Choice of pressure for a target density of YNbCoAu (Amm2)

For YNbCoAu (Amm2), the pressure giving a density of 10.5 g/cm³ (within 0.1 g/cm³) is determined by r2SCAN calculations in VASP 6.6.1. Results can be obtained for 0, 3, 6 and 12 GPa, but not for intermediate or other settings.

Starting at 6 GPa, the result is 10.1 g/cm³. The value so far is too low. Since pressure raises the density, the next setting is 12 GPa, which gives 10.5 g/cm³. This is within tolerance of the target, 10.5 g/cm³, and the search ends after two runs.